Using LAK in VASP 6.6.1, I calculated the minimum direct gap for one candidate at a time, to find which of 13 crystals that contain nitrogen reaches 4.3 eV within 0.1 eV.

The following table gives the volume per atom of the candidates, taken from earlier calculations.

| candidate | volume per atom (Å³) |
|---|---|
| Al2GaInN4 (Cm) | 12.170 |
| GaAl3N4 (P3m1) | 10.798 |
| ScAl2B3N6 (P31m) | 9.008 |
| ScN (NiAs type) | 12.039 |
| Sc2AlN3 (C2/m) | 10.601 |
| In4P3N (P-43m) | 23.732 |
| MgSiN2 (R3m) | 10.873 |
| Y2ScN3 (Immm) | 13.950 |
| GaN (R-3m) | 12.490 |
| AlIn3B2N6 (Cm) | 11.504 |
| Y2Sc2InN5 (R-3m) | 13.268 |
| ZnGa2SnN4 (Pm) | 12.871 |
| AlGa2BN4 (Pm) | 9.896 |

Earlier results for crystals that contain nitrogen show that those with a larger volume per atom mostly have a smaller minimum direct gap. I used this to guide the choice of candidates.

1. Starting with ZnGa2SnN4, I obtained a minimum direct gap of 0.8 eV.
2. As the value was too low, I moved to ScAl2B3N6, whose volume per atom of 9.008 Å³ is smaller. It gave 4.3 eV.

This is the crystal sought. The search took two runs in total.